I am looking for a crystal among 12 crystals that contain calcium whose effective electron mass is 0.38 mₑ, give or take 0.01 mₑ. Each candidate is calculated separately with LDA in PySCF. The geometries come from an earlier relaxation with PBEsol.

The table below lists the band gap of each candidate from earlier calculations.

```
candidate                  band gap (eV)
CaS (rock salt)                      2.2
CaF2 (fluorite)                      7.0
Ca4S3O (Pm-3m)                       2.1
Ca4TeS3 (Pm-3m)                      1.9
CaHfO3 (cubic perovskite)            3.5
Ca2AlSbO6 (Fm-3m)                    2.4
Ca4Te3S (Pm-3m)                      1.5
CaSe (rock salt)                     1.9
CaTe (rock salt)                     1.4
Ca4SO3 (Pm-3m)                       2.7
Sr3CaSe4 (Pm-3m)                     2.1
Ca2TeS (P4/mmm)                      1.6
```

I picked the candidate using earlier results for crystals that contain calcium, where the effective electron mass is mostly larger when the band gap is larger. Starting with Ca4TeS3, I obtain an effective electron mass of 0.34 mₑ. The value lies below the target, which points to a larger band gap. The next candidate is Ca4SO3, with 2.7 eV, and it yields 0.45 mₑ. A linear estimate from the last two results points to a band gap near 2.2 eV. The closest remaining crystal is CaS, at 2.2 eV, which gives 0.38 mₑ. That matches the target of 0.38 mₑ, and the search ends after three runs.